The question addressed here is which biaxial strain in the (110) plane brings the density of ZrTi3O8 (P-4m2) to 4.161 g/cm³, to within 0.008 g/cm³, and it is answered by a series of rigid-ion Morse calculations with LAMMPS. Within the present set of calculations, the setting can take only the values -3.6, -2.4, -1.2 and 0 %, and values in between are not accessible.

A first calculation at 0 % gives a value of 4.110 g/cm³. As the current result is too low and stretching a crystal usually lowers its density, the search continues on the side this indicates, with -1.2 %. That run gives 4.164 g/cm³. That is close enough to the target, so the search stops at this point, having taken two runs.